### Finding a crystal with a chosen minimum direct gap among crystals of two elements

We look for a crystal with a minimum direct gap of 8.08 eV, give or take 0.30 eV, among 13 crystals of two elements. Each candidate is calculated in turn with r2SCAN in the unnamed code.

For each candidate, the formation energy from earlier calculations is listed here.

\begin{tabular}{lr}
\hline
candidate & formation energy (eV/atom) \\
\hline
MgS (rock salt) & -1.696 \\
InP (zinc blende) & -0.377 \\
CaF2 (P6\_3/mmc) & -4.054 \\
MgF2 (rutile) & -3.835 \\
ZnSe (wurtzite) & -0.843 \\
YN (rock salt) & -1.978 \\
CaF2 (fluorite) & -4.245 \\
SiO2 (I-42d) & -3.016 \\
AlP (P4\_2/mnm) & -0.676 \\
Mg2C (antifluorite) & 0.125 \\
CuP2 (P2\_1/c) & -0.170 \\
Ca2C (antifluorite) & 0.188 \\
Ta2O5 (Pbam) & -2.975 \\
\hline
\end{tabular}

In crystals of two elements, as earlier results show, the minimum direct gap mostly decreases as the formation energy becomes higher. This served as our guide in the search.

The search begins with YN. Its minimum direct gap is 0.98 eV. The last result falls short, so we go to CaF2 (fluorite), where the formation energy is lower (-4.245 eV/atom). The calculation gives 8.29 eV. This crystal is the one the search was after. Finding it took two runs in total.